Using FLEUR MaX-R8.1 with PBEsol, candidates among 12 crystals that contain sulfur are calculated one by one until one has an effective hole mass of 0.182 mₑ, within 0.020 mₑ. The crystal structures were relaxed beforehand with PBE.

Earlier calculations give the minimum direct gap of each candidate:

| candidate | structure | minimum direct gap (eV) |
|---|---|---|
| ScCuS2 | P3m1 | 1.5 |
| Zn3SeS2 | P3m1 | 1.3 |
| MgHgS2 | P3m1 | 0.7 |
| NaLuSeS | I4_1md | 1.9 |
| PbS | rock salt | 0.4 |
| Pb3SeS2 | I4/mmm | 0.3 |
| Pb2SeS | Pmm2 | 0.4 |
| ZrSO | half-Heusler | 1.5 |
| Zn4PbS5 | I-4m2 | 1.6 |
| ZnBeS2 | P3m1 | 3.0 |
| CeSO | half-Heusler | 1.2 |
| MgPb2Se2S | P-3m1 | 0.6 |

Guide for the choice: in earlier results for crystals that contain sulfur, minimum direct gap and effective hole mass mostly rise together. Beginning with ScCuS2 gives 0.467 mₑ. Since the value is too high, a crystal with a smaller minimum direct gap is chosen next. This is MgHgS2, with 0.7 eV, and it gives 0.295 mₑ. To bring the value down, PbS is chosen (minimum direct gap 0.4 eV, smaller). Result: 0.135 mₑ. The result is below target. Next comes MgPb2Se2S, whose minimum direct gap is larger at 0.6 eV, and it gives 0.178 mₑ. That matches. Search done after four runs.